Which thickness of a film with (11-20) faces gives MgCdS2 (P3m1) a mean nearest-neighbour distance of 2.4309 Å, to within 0.0008 Å? This is determined by calculations with r2SCAN+rVV10 in the unnamed code. Calculations are limited to 6.1, 8.1, 10.2 and 12.2 Å.

Starting at 12.2 Å gives 2.4337 Å. Because the first run sat at the edge of the range and its value was too high, the search can only move in one direction. 8.1 Å is next and yields 2.4185 Å. Next is 10.2 Å, between 8.1 Å and 12.2 Å, whose results enclose the target. It gives 2.4306 Å. This is within the tolerance, and the search ends after three runs.